Question: at which shear strain between [11-20] and [0001] does the mean nearest-neighbour distance of KNaF2 (R-3m) reach 2.42 Å, within 0.01 Å? The answer is obtained from PBEsol calculations in VASP 6.6.1. Calculations are available only at 0, +2.25, +4.5 and +6.75 %.

The first run, at +6.75 %, gives 2.37 Å. The value from the first run, taken at the outermost setting, was too low. This left one side of the range open, and +4.5 % was tried next, with the result 2.39 Å. Right direction, insufficient step. Continuing to 0 % gives 2.44 Å. A straight line through the last two results puts the target near +1.8 %. At +2.25 %, the nearest setting available, the value is 2.42 Å. This is within the tolerance of the target, and the search ends.